# Target lattice parameter a of Hg2BiBr (R-3m): scan over pressure

The task was to find the pressure at which the lattice parameter a of Hg2BiBr (R-3m) reached 4.105 Å, within 0.020 Å. This was answered with calculations using PBE in the unnamed code. Runs were limited to 0, 2, 4 and 6 GPa, and the answer was sought among these settings only.

The first run, at 4 GPa, gave 4.192 Å.

The next setting followed from physics: pressure usually shortens the lattice parameters. As the value was too high, we ran 6 GPa, which gave 4.098 Å.

This met the requirement, and no further runs were made.

An interpolation between the runs gave about 5.85 GPa as the setting for exactly 4.105 Å.